Search over strain along [1-100] under uniaxial stress for a chosen density of Ag (P6_3/mmc)

The question is which strain along [1-100] under uniaxial stress brings the density of Ag (P6_3/mmc) to 10.69 g/cm³, within 0.01 g/cm³. Each run uses PBEsol in VASP. Available settings for runs: -0.75, 0, +0.75 and +1.5 %, and none in between.

At 0 %, the result is 10.75 g/cm³. Because stretching a crystal usually lowers its density, a value that is too high points to +1.5 %. That setting gives 10.69 g/cm³. This is within tolerance of the target, 10.69 g/cm³, and the search ends after two runs.